A search over the biaxial strain in the (001) plane for a target volume per atom of HfSiSn2O8 (Pmmm)

This search targets a volume per atom of 11.084 Å³ (within 0.040 Å³) for HfSiSn2O8 (Pmmm) by varying the biaxial strain in the (001) plane. All runs use PBEsol in VASP 6.6.1. For this question I was limited to -2, -1, 0, +1 and +2 %.

My first run, at +1 %, gives 11.439 Å³. At this point my result was too high. It is known that stretching a crystal usually gives it more volume, so the next setting I chose was 0 %, and it yielded 11.251 Å³. The last two runs, joined by a straight line, put the target at roughly -0.9 %. At -1 %, the nearest available setting, I find 11.065 Å³. With 11.065 Å³ at -1 %, the target of 11.084 Å³ is reached after three runs.